Searching over biaxial strain in the (0001) plane for a target mean nearest-neighbour distance in TaWSe2S2 (P3m1)

I looked for the biaxial strain in the (0001) plane at which TaWSe2S2 (P3m1) has a mean nearest-neighbour distance of 2.498 Å, allowing 0.001 Å either way, and used PBE+D3(BJ) in VASP 6.6.1 for every run. The available settings are -0.5, 0, +0.5 and +1 %. No runs are possible between or beyond these values.

I started at 0 %, which gave 2.491 Å.

At this point the result was too low. It is known that stretching a crystal usually moves its atoms apart, and that told me which side to search on. The next setting was +0.5 %, with a result of 2.495 Å.

The last two runs put the target at about +0.88 % on a straight line. At +1 %, the nearest available setting, I got 2.498 Å.

Since this lies within the tolerance, no further runs were needed. The search took three runs in total.